Which of these 12 crystals of space group R3m has a shear modulus of 18.0 GPa, within 3.0 GPa? We'll check them one by one, using PET-MAD-S 1.6 in UPET 0.3.1.

Here is what earlier calculations give for the mean nearest-neighbour distance of each candidate.

```
candidate   mean nearest-neighbour distance (Å)
Ga4InAs3P2                                 2.42
Si6GeSn                                    2.41
TaWCN                                      2.15
Ga2AsP                                     2.39
Ga4SbAs4N                                  2.34
TiWBC                                      2.19
GeSn2Pb                                    2.74
Si2Ge3Sn2C                                 2.30
MgSiAsP                                    2.34
Ge4SeS7                                    2.43
VGe2Sb                                     2.58
Mg4CdSe5                                   2.58
```

Here is a useful trend. Among crystals of space group R3m, when the mean nearest-neighbour distance is larger, the shear modulus is mostly lower. Earlier results show this. We follow it.

1. The first run is MgSiAsP, and it gives 22.9 GPa.
2. That's above the target. We go for a larger mean nearest-neighbour distance: Ga2AsP, with 2.39 Å. Result: 44.6 GPa.
3. That's the wrong way for Ga2AsP, even though the rule of thumb said otherwise. So the mean nearest-neighbour distance isn't everything. The search goes on. With the value too high, the next candidate is Ge4SeS7, with a larger mean nearest-neighbour distance (2.43 Å). It yields 31.6 GPa.
4. Above target. Next is VGe2Sb, whose mean nearest-neighbour distance is larger, at 2.58 Å. We get 23.2 GPa.
5. A linear estimate from the last two results says: mean nearest-neighbour distance near 2.67 Å. The nearest candidate left is GeSn2Pb, with 2.74 Å. Result: 18.1 GPa.

So the answer is GeSn2Pb, with 18.1 GPa. We needed five runs to get there.